**Searching films that contain cobalt for a chosen net spin moment per atom**

Goal: among 9 films that contain cobalt, find one whose net spin moment per atom is 0.56 μB within 0.02 μB. Method: PBE calculations in SIESTA, one candidate after another. The table below lists the mean nearest-neighbour distance for each candidate. These values come from earlier calculations.

| candidate | crystal structure | film | mean nearest-neighbour distance (Å) |
|---|---|---|---|
| AlCo3Pt2(110) | – | 11 Å, Al at the surface | 2.595 |
| CoNi3PtRu(100) | – | 13 Å, Ru at the surface | 2.512 |
| HfCoSi(110) | – | 8 Å, Co at the surface | 2.385 |
| AlCoNi(11-20) | P3m1 | 6.5 Å | 2.404 |
| AlCo2Ni(100) | I4/mmm | 5.3 Å | 2.472 |
| CoPt(110) | – | 11 Å, Pt at the surface | 2.602 |
| Co2Pd3(001) | – | 10 Å, Co at the surface | 2.590 |
| Co3Ru2(111) | – | 10 Å, Ru at the surface | 2.443 |
| CoNi3PdPt(100) | – | 13 Å, Pd at the surface | 2.515 |

Earlier results for films that contain cobalt show that those with a larger mean nearest-neighbour distance mostly have a larger net spin moment per atom. This rule guides the choice of the next candidate.

Starting with Co2Pd3(001), we obtain 1.00 μB. The value exceeds the target, so a crystal with a smaller mean nearest-neighbour distance comes next. For AlCo2Ni(100), with 2.472 Å, the result is 0.82 μB. This is too high, so the next candidate should have a smaller mean nearest-neighbour distance. We take AlCoNi(11-20), whose mean nearest-neighbour distance is 2.404 Å. It gives 0.53 μB. The value is short of the target, so a crystal with a larger mean nearest-neighbour distance comes next. For Co3Ru2(111), with 2.443 Å, the result is 0.82 μB. No crystal was found. To see why the search stops, compare two facts. First, the results so far and the search rule require a mean nearest-neighbour distance between 2.404 Å and 2.443 Å. Second, none of the candidates not yet tried lies in that range. The result nearest to the range was 0.53 μB, for AlCoNi(11-20).